Uniaxial stress of Mg2Cu (Fddd) as a function of strain along [010] under uniaxial stress

At which strain along [010] under uniaxial stress does the uniaxial stress of Mg2Cu (Fddd) reach -1.05 GPa, within 0.20 GPa? Calculations with r2SCAN in VASP answer this. We can run the calculation at -2, -1, +1 and +2 % only.

The first run is at +1 %. It gives 1.01 GPa. The result is too high. Recall that more stretching needs more tensile stress. We therefore try -1 % and get -0.96 GPa. The result is close enough to -1.05 GPa. The search ends after two runs.